# Finding a crystal with a set maximum zone-centre phonon frequency without LO shift among crystals that contain tantalum

The question in this part is which of 8 crystals that contain tantalum has a maximum zone-centre phonon frequency without LO shift of 389 cm⁻¹, within 20 cm⁻¹, where the maximum zone-centre phonon frequency without LO shift is calculated for one candidate at a time with PBE in CP2K. The mean nearest-neighbour distance of each candidate is already known from earlier calculations and is listed in the table below.

```
candidate	mean nearest-neighbour distance (Å)
TiTaAl2 (P4/mmm)	2.824
Ca2TaBiO6 (P4/mmm)	2.229
TiTaC2 (P4/mmm)	2.199
Ta3NbC4 (Pm-3m)	2.231
Ta2WN3 (P-62m)	2.058
TaSiGe2 (P-4m2)	2.476
YTaO4 (Cmmm)	2.026
YTaO4 (I-4m2)	2.015
```

The choice of candidates was guided by earlier results for crystals that contain tantalum, which show that those with a larger mean nearest-neighbour distance mostly have a lower maximum zone-centre phonon frequency without LO shift. The first candidate is YTaO4 (I-4m2), whose maximum zone-centre phonon frequency without LO shift comes out as 696 cm⁻¹. As this is too high, a crystal with a larger mean nearest-neighbour distance was needed, so TaSiGe2 (mean nearest-neighbour distance of 2.476 Å) came next and gave 309 cm⁻¹. The result is too low, which points to a smaller mean nearest-neighbour distance. The next candidate is therefore Ta3NbC4, with a mean nearest-neighbour distance of 2.231 Å, and it gives 604 cm⁻¹. Because none of the untried candidates has a mean nearest-neighbour distance between 2.231 Å and 2.476 Å, which is where the results and the search rule place the wanted crystal, we stopped after three runs. The closest value belonged to TaSiGe2, namely 309 cm⁻¹.